The aim is to find the biaxial strain in the (111) plane at which the volume per atom of ZnCd3O4 (P-43m) equals 15.679 Å³ to within 0.020 Å³. Calculations were performed with PET-OMat-S in UPET. The computed settings are restricted to -1, -0.5, 0, +0.5 and +1 %.

At 0 %, the first calculation yields 15.758 Å³. The result is too high. The side of the next step is fixed by the fact that stretching a crystal usually gives it more volume, and the run at −0.5 % gave 15.675 Å³. This value lies within the tolerance of the target, and the search stops here.